Goal: find the biaxial strain in the (111) plane at which the in-plane stress of BaTiO3 (cubic perovskite) reaches -5.64 GPa, within 0.80 GPa. Calculations with PBE in GPAW answer this. We can run at -2, -1, +1 and +2 %, nothing in between.

Starting at +1 %: 3.49 GPa. Next run: -2 %, chosen because the value is too high and more stretching needs more tensile stress. It gives -7.84 GPa. The last two runs give a linear estimate of about -1.4 %. Nearest available: -1 %, with -3.77 GPa. No setting meets the target of -5.64 GPa. The results of -2 % and -1 %, neighbouring settings, lie on either side of it, but neither is within the tolerance. Closest is -1 %, with -3.77 GPa. A straight line between the two results reaches -5.64 GPa at about -1.5 %.